At what biaxial strain in the (001) plane does the in-plane stress of ScInN2 (C2/m) reach -2.04 GPa, to within 0.40 GPa? We answer this with calculations using PBEsol in VASP. The choice is restricted to -1, -0.5, +0.5 and +1 %, since these are the only settings at which a run can be made.

We begin at +0.5 % and obtain 1.79 GPa.

So far the value is too high. Physics gives a clear hint here: more stretching needs more tensile stress. Following that hint, we move to -0.5 % and obtain -1.90 GPa. This result lies within the tolerance, which completes the search.